The aim was to find the thickness of a hydrogen-capped film with (110) faces for which the ionisation energy of C (diamond) equals 3.213 eV to within 0.030 eV. To this end, PBEsol calculations were run with Quantum ESPRESSO. No runs can be carried out except at 3.8, 5, 6.3 and 7.5 Å.

A first calculation was made at 6.3 Å, yielding 3.321 eV. The first value lies above the target. To establish which way to proceed, a second run was carried out at 5 Å. The result was 3.512 eV.

The last step went in the wrong direction. The next run was therefore made on the other side, at 7.5 Å, and gave 3.208 eV. This lies within the tolerance, and the search is ended.